## Matching a target Young's modulus among crystals that contain gallium

Which of 8 crystals that contain gallium has a Young's modulus of 78.43 GPa, within 3.00 GPa? The Young's modulus is calculated for one candidate at a time, with PET-OMAD-S in UPET.

Below, the mean nearest-neighbour distance of each candidate is given as found in earlier calculations.

| candidate | mean nearest-neighbour distance (Å) |
|---|---|
| Ga2In2AsN3 (Fmm2) | 2.088 |
| Ga6SbAs2P3 (P3m1) | 2.401 |
| GaAgSnS4 (I-4) | 2.339 |
| Al2GaInSb4 (P-42m) | 2.681 |
| Sc3GaIn3N7 (R3m) | 2.240 |
| GaIn4Sb4P (Imm2) | 2.662 |
| Ga6Sb5As (Cm) | 2.582 |
| GaIn3As2P2 (Pm) | 2.490 |

For crystals that contain gallium, earlier results suggest that the mean nearest-neighbour distance and the Young's modulus tend to move in opposite directions. Candidates with a larger mean nearest-neighbour distance are therefore expected to have a lower Young's modulus. For Ga6Sb5As, the first candidate, the calculated Young's modulus is 70.46 GPa. Since the value is too low, we turn to GaIn3As2P2, with a smaller mean nearest-neighbour distance of 2.490 Å. The result is 75.37 GPa. Next comes Ga6SbAs2P3, whose mean nearest-neighbour distance of 2.401 Å is closest to the linear estimate of 2.433 Å. Its result is 90.58 GPa. The search ends here without a match. From the results so far and the rule that guided the search, the wanted crystal should have a mean nearest-neighbour distance between 2.401 Å and 2.490 Å, but none of the untried candidates falls in that range. The closest result came from GaIn3As2P2, at 75.37 GPa.